To determine the strain along [010] under uniaxial stress at which GaIn3Sb4 (Amm2) attains a density of 5.53 g/cm³, within 0.01 g/cm³, a series of PBEsol calculations was carried out in SIESTA. Calculations are available only at 0, +1.2, +2.4 and +3.6 %, so the search is confined to these settings.

The first calculation, at 0 %, gives 5.59 g/cm³.

It is known that stretching a crystal usually lowers its density. As the result so far was too high, the search continued with +2.4 %, yielding 5.53 g/cm³.

That result falls within the tolerance, which brought the search to an end.